Goal for GaB5P2N4 (Amm2): find the pressure that gives a band gap of 1.046 eV, to within 0.020 eV. Runs are done in GPAW 26.7.0 at the r2SCAN+D3(BJ) level. Structures used here were first relaxed at the PBE+D3(BJ) level. The available settings are 0, 1.5, 3 and 4.5 GPa, and no others can be run.

Run 1, at 0 GPa, yields 1.218 eV.

With the first run at the end of the range and the result too high, the search can only go one way. 1.5 GPa comes next and gives 1.050 eV. Target reached, and the search ends after two runs.